Picking a candidate from crystals of space group C2/m with a given volume per atom

To find which of 15 crystals of space group C2/m has a volume per atom of 15.386 Å³ within 0.700 Å³, I calculated the volume per atom for one candidate at a time with r2SCAN in VASP 6.6.1. Here are the candidates with their mean atomic mass, which is known beforehand.

| candidate | mean atomic mass (u) |
|---|---|
| Y5Mo2O12 | 44 |
| AgPS3 | 47 |
| Al4CoCu | 38 |
| Sc3Al2N5 | 26 |
| AgAu3Pd2 | 152 |
| TaNb5C2N4 | 60 |
| Na2IrO3 | 48 |
| Al4NiCu | 38 |
| ZrNbSi4 | 49 |
| In6Br5Cl | 94 |
| Sc2FeRuO6 | 34 |
| SiGeSn2O8 | 39 |
| ScIn2BN4 | 43 |
| CdSiO3 | 38 |
| TiSn3Te4S4 | 87 |

A rule of thumb from earlier work on crystals of space group C2/m: where the mean atomic mass is higher, the volume per atom is mostly larger. This guides the choice here.

The calculation for SiGeSn2O8, the first candidate, gives 10.289 Å³. That is too low, so the next candidate should have a higher mean atomic mass: ZrNbSi4, with 49 u. It gives 15.802 Å³. With 15.802 Å³, ZrNbSi4 is close enough to 15.386 Å³. The search needed two runs.